The aim here is to find the strain along [001] under uniaxial stress at which the volume per atom of Li2Fe2AsP (P4mm) equals 14.38 Å³ to within 0.01 Å³. The calculations use SevenNet-0 as implemented in SevenNet 0.13.0. Calculations are available only at -2.25, -1.5, -0.75 and 0 %.

At 0 %, the starting point, the value is 14.48 Å³.

So far the value is too high. It is known that stretching a crystal usually gives it more volume. The next run accordingly used -1.5 % and obtained 14.38 Å³. This meets the target 14.38 Å³ within the tolerance, and no further run is needed.